At which strain along [111] under uniaxial stress does the uniaxial stress of WO3 (ReO3 type) reach 2.27 GPa, within 0.50 GPa? To answer this, we ran PBEsol calculations in VASP. Runs exist for -2.4, -1.2, +1.2 and +2.4 % and for no other settings.

A first calculation at +2.4 % comes out at 4.64 GPa. The value so far is too high. Since more stretching needs more tensile stress, the next setting to try is +1.2 %, which gives 2.29 GPa. This lands within the tolerance around the target of 2.27 GPa, so no further runs are needed.